We search 12 crystals of space group C2/m for one with an effective hole mass of 1.934 mₑ, within 0.080 mₑ. Each candidate is calculated separately with LDA in CP2K.

Earlier calculations provide the following values of band gap for the candidates.

| candidate | band gap (eV) |
|---|---|
| AlPN2 | 1.123 |
| Y2ScGaN4 | 0.421 |
| MnI2 | 1.175 |
| ScInO3 | 2.907 |
| GaIn2Se3 | 0.696 |
| V2Zn2O7 | 1.802 |
| Ca2Mg4Te3S3 | 1.338 |
| V2ZnO6 | 2.008 |
| Mg6ZnGeSe8 | 0.425 |
| Pb7Bi4Se13 | 0.342 |
| Sn2OF2 | 2.118 |
| CdSnI2Br2 | 1.627 |

Among crystals of space group C2/m, band gap and effective hole mass mostly rise together: a larger band gap tends to mean a larger effective hole mass. This guides our choice. We start with Mg6ZnGeSe8, which gives 0.582 mₑ. The value is below the target. We move to a larger band gap and try Sn2OF2 (2.118 eV), which gives 0.639 mₑ. This is too low, so we pick a crystal with a larger band gap: ScInO3, at 2.907 eV. It gives 2.664 mₑ. The search ends without a match. The results so far and the search rule point to a band gap between 2.118 eV and 2.907 eV. No untried candidate lies in that range. The closest result was for ScInO3, at 2.664 mₑ.